The band gap of 9 crystals of space group P4/nmm that contain oxygen is calculated one candidate at a time, with rVV10 in VASP 6.6.1, until one reaches 1.46 eV within 0.05 eV. The table gives the formation energy of every candidate from earlier calculations.

```
candidate  formation energy (eV/atom)
CuSnO2                         -1.009
MgGeO2                         -1.886
MgZnSn2O4                      -1.664
CdSnO2                         -1.166
ZnSnO2                         -1.329
ZnHgSn2O4                      -1.047
ZnGeO2                         -1.201
ZnGeSn2O4                      -1.326
CuGeO2                         -0.902
```

For crystals of space group P4/nmm that contain oxygen, earlier results link a higher formation energy to a smaller band gap in most cases. The choice follows this rule.

The first candidate is CdSnO2, with a band gap of 1.04 eV. The value falls short of the target, so the next candidate has a lower formation energy. ZnSnO2, at -1.329 eV/atom, gives 1.28 eV. The result lies below the target, so MgZnSn2O4 is tried next, as its formation energy is lower (-1.664 eV/atom). It gives 1.37 eV. The value lies below the target, so MgGeO2 is chosen for its lower formation energy, -1.886 eV/atom. It yields 1.49 eV. This meets the target within the tolerance, so the search ends here with this crystal.